### Searching crystals of space group Ibam for a given volume per atom

The question: which of 9 crystals of space group Ibam has a volume per atom of 35.78 Å³, within 0.40 Å³? We calculate the volume per atom with r2SCAN+rVV10 in VASP, one candidate at a time.

We start from the known mean atomic mass of each candidate:

| candidate | mean atomic mass (u) |
|---|---|
| BeBr2 | 56 |
| GeTe | 100 |
| GeSe2 | 77 |
| SiTe2 | 94 |
| SiSe2 | 62 |
| SnSe2 | 92 |
| CdCl2 | 61 |
| SiS2 | 31 |
| BeCl2 | 27 |

The choice is guided by earlier results for crystals of space group Ibam, in which those with a higher mean atomic mass mostly have a larger volume per atom.

1. First up is GeSe2, with a volume per atom of 29.10 Å³.
2. Since the result is below the target, we pick SiTe2, with a higher mean atomic mass of 94 u. Result: 34.69 Å³.
3. By a linear estimate, the target should sit at a mean atomic mass near 97 u. So we try GeTe, whose mean atomic mass of 100 u is closest, and obtain 35.89 Å³.

Close enough to 35.78 Å³. This crystal is the one we were after.